### Finding the biaxial strain in the (0001) plane that gives CdS (wurtzite) a desired volume per atom

For CdS (wurtzite), the biaxial strain in the (0001) plane is sought at which its volume per atom comes to 26.6 Å³, within 0.1 Å³, by means of PBE calculations performed with Quantum ESPRESSO 7.5. Calculations are available only at -1.5, -0.75, 0, +0.75 and +1.5 %, so the answer can be given only in terms of these settings.

The first run, at 0 %, gives 26.2 Å³.

The value obtained so far is too low, and since stretching a crystal usually gives it more volume, the next run was placed at +1.5 %, which gave 26.6 Å³.

This lies within the tolerance of the target, and the search therefore ends here.